Target: a volume per atom of 13.623 Å³ for Al4CuRu (Cmmm), within 0.010 Å³. Calculations with r2SCAN in VASP 6.6.1 search over biaxial strain in the (100) plane. Available settings for runs: -1.5, -1, -0.5 and 0 %, and none in between.

The first run, at -0.5 %, gives 13.791 Å³.

Because stretching a crystal usually gives it more volume, a value that is too high points to -1 %. That setting gives 13.711 Å³.

The last two runs, joined by a straight line, point to about -1.55 %. -1.5 % is the closest available and gives 13.629 Å³.

This is within tolerance of the target, 13.623 Å³, and the search ends after three runs.